Choosing among crystals of space group P-3m1 that contain antimony by volume per atom

We have 12 crystals of space group P-3m1 that contain antimony. We look for one with a volume per atom of 28.14 Å³, within 0.50 Å³. Each candidate is calculated separately with PBE, using VASP. The table lists the known mean atomic mass of each candidate.

\begin{tabular}{lr}
\hline
candidate & mean atomic mass (u) \\
\hline
SiSb & 74.9 \\
Ge2Sb2Te & 103.3 \\
Ag2Sb3 & 116.2 \\
Ba2MgSb2 & 108.5 \\
Be2BiSb3 & 98.7 \\
Nd2RhSb2 & 127.0 \\
Nb2Sb3 & 110.2 \\
Be2SbP3 & 38.8 \\
Al4B3Sb & 32.8 \\
Ti3Sb2Se3 & 78.0 \\
CaSi2Sb2 & 68.0 \\
Al3BSb2 & 55.9 \\
\hline
\end{tabular}

Earlier results for crystals of space group P-3m1 that contain antimony show that those with a higher mean atomic mass mostly have a larger volume per atom. We use this to choose the next candidate.

The search begins with Be2BiSb3, which gives 22.48 Å³.

We are too low. A crystal with a higher mean atomic mass should help. Ag2Sb3 has 116.2 u and gives 25.74 Å³.

The result lies below the target. So we turn to Nd2RhSb2, which has a higher mean atomic mass of 127.0 u. Its value is 28.33 Å³.

So this is the crystal we wanted. The search took three runs.